I wanted the biaxial strain in the (010) plane at which ZrHf2Al (Pmm2) has an in-plane stress of -2.86 GPa, to within 0.30 GPa. To find it, I ran PBEsol in Quantum ESPRESSO 7.5. I have -1.6, -0.8, +0.8 and +1.6 % to choose from when setting up runs, and nothing in between.

The first run, at +0.8 %, gives 1.31 GPa.

The result so far is too high. Since more stretching needs more tensile stress, I moved to -0.8 %, which gives -1.43 GPa.

Drawing a straight line through the last two results puts the target near -1.64 %. So next is -1.6 %, giving -3.04 GPa.

The target of -2.86 GPa is met within the tolerance, and the search stops.